Calculations with PBE, performed in GPAW, are used to determine the biaxial strain in the (0001) plane at which NbSiC2 (P3m1) attains a mean nearest-neighbour distance of 1.9629 Å, to within 0.0010 Å. The set of settings at which calculations were possible is limited to -2, -1, 0, +1 and +2 %.

A first run is made at 0 %, giving 1.9686 Å. The value obtained so far is too high. Since stretching a crystal usually moves its atoms apart, the next run uses -1 %, which gives 1.9624 Å. This lies within the tolerance around the target of 1.9629 Å, and the search ends after two runs.